**Mean nearest-neighbour distance of NiAg2Hg (C2/m) as a function of biaxial strain in the (100) plane**

The aim was to find the biaxial strain in the (100) plane that brings the mean nearest-neighbour distance of NiAg2Hg (C2/m) to 2.732 Å, within 0.003 Å. I calculated it with PBE in VASP. My runs can be set up at -1.6, -0.8, 0, +0.8 and +1.6 % and nowhere else.

I started at +0.8 %, which gives 2.745 Å. So far the value is too high. Since stretching a crystal usually moves its atoms apart, I moved to −0.8 %, which gives 2.720 Å.

The linear estimate from the last two runs is about −0.03 %. I used 0 %, the nearest setting available, and it gives 2.732 Å. The result meets the target of 2.732 Å within the tolerance, so the search ends after three runs.